Finding the wanted mean nearest-neighbour distance among crystals of space group P3m1 that contain yttrium

Which of 12 crystals of space group P3m1 that contain yttrium has a mean nearest-neighbour distance of 3.619 Å, within 0.020 Å? We calculate the mean nearest-neighbour distance for one candidate at a time with SevenNet-0 in SevenNet.

The following table gives the known mean atomic mass for each candidate.

| candidate | mean atomic mass (u) |
|---|---|
| Y2CdSe4 | 86.6 |
| Ce2LuYO6 | 64.0 |
| YScO3 | 36.4 |
| YSc2Ga3N6 | 39.3 |
| YScN2 | 40.5 |
| La3YO6 | 60.2 |
| YTlAgAuO4 | 82.8 |
| La2LuY3O9 | 57.6 |
| LaY | 113.9 |
| La5YO9 | 61.8 |
| LuYO3 | 62.4 |
| Y2Al5BN8 | 27.2 |

The search is guided by earlier results for crystals of space group P3m1 that contain yttrium: where the mean atomic mass is higher, the mean nearest-neighbour distance is mostly larger too. The search begins with YScN2, which gives 2.224 Å. This is too low, so the next candidate has a higher mean atomic mass: LaY, with 113.9 u. It gives 3.617 Å. This crystal is the one that was looked for, and the search ends.